At which pressure does the lattice parameter a of TiO2 (I4_1/amd) come to 3.7299 Å, within 0.0008 Å? Calculations with LDA, carried out in CP2K, are used to answer this. A run may be performed at each of the settings 0, 2.5, 5 and 7.5 GPa, but at no other setting.

A first run is made at 0 GPa. It gives 3.7409 Å.

The result so far is too high, and since pressure usually shortens the lattice parameters, the setting 2.5 GPa is the appropriate next step. It gives 3.7350 Å.

A linear estimate from the last two results places the target at about 4.7 GPa. The closest setting available, 5 GPa, gives 3.7294 Å.

This lies within the tolerance of the target value, and no further runs are needed.